## A search among crystals that contain silver for a given mean nearest-neighbour distance

We ask which of 17 crystals that contain silver has a mean nearest-neighbour distance of 2.529 Å, within 0.030 Å, and calculate the mean nearest-neighbour distance one candidate at a time with SevenNet-0 in SevenNet 0.13.0. Each candidate comes with a known mean atomic mass, listed below.

| candidate | structure | mean atomic mass (u) |
|---|---|---|
| AgAuPt2 | Pmm2 | 173.8 |
| In2Ag2SeS3 | C2 | 77.6 |
| Li2Ag3F6 | C2/m | 41.0 |
| MgAg2SiTe4 | I-42m | 97.3 |
| Ag3AsS3 | C2/c | 70.7 |
| CuAgSn | I4/mmm | 96.7 |
| Ag4Br3Cl | Pm-3m | 88.3 |
| LiCuAgTeS3I | P1 | 66.1 |
| AgPd | WC type | 107.1 |
| AlAg | R-3m | 67.4 |
| Rb2CrAgF6 | Fm-3m | 44.5 |
| CuAgS | Cmcm | 67.8 |
| LuAg2RuO4 | C2/m | 69.5 |
| KAgO | I4/mmm | 54.3 |
| Ti2AlAgO6 | P4/mmm | 32.7 |
| Na3Ta2AgSb2O12 | R3 | 48.7 |
| ScAgS2 | R3m | 54.2 |

Earlier results for crystals that contain silver show that those with a higher mean atomic mass mostly have a larger mean nearest-neighbour distance. This guides the choice of candidates.

We begin with Ag3AsS3, which gives 2.387 Å.

Since the value lies below the target, we choose a higher mean atomic mass and calculate Ag4Br3Cl (88.3 u), which gives 2.903 Å.

A linear estimate from the last two results suggests a mean atomic mass of about 75.5 u. Among those left, In2Ag2SeS3 is nearest, at 77.6 u. Its result is 2.542 Å.

This crystal meets 2.529 Å, and the search concludes.